At what biaxial strain in the (001) plane would the mean nearest-neighbour distance of NiPd2PtSi4 (Pm) reach 2.378 Å, within 0.001 Å? Calculations with PBEsol in VASP were used to find out. Only a fixed set of settings was available for the simulations: -1.5, -0.75, 0, +0.75 and +1.5 %.

The initial run was made at 0 % and gave 2.374 Å. The value so far was too low. Since stretching a crystal usually moves its atoms apart, the next run used +0.75 %, which gave 2.376 Å. Fitting a straight line to the last two runs gave an estimate of about +1.50 %. The closest available setting was +1.5 %, and it yielded 2.379 Å. That settled it. The result lay within the tolerance, and three runs had been enough.